### Which thickness of a film with (10-10) faces gives AlAuO2 (P6_3/mmc) the wanted minimum direct gap

The question here is which thickness of a film with (10-10) faces brings the minimum direct gap of AlAuO2 (P6_3/mmc) to 1.112 eV, within 0.050 eV. I ran PBE in VASP 6.6.1 to find it. The available runs cover 5.1, 7.6, 10.2 and 12.7 Å and nothing in between.

My first calculation is at 10.2 Å. It gives 1.291 eV. The value is too high. With a single run I cannot tell the direction, so I make a second run at 12.7 Å, which gives 1.125 eV. This result meets the target within the tolerance, and two runs were enough.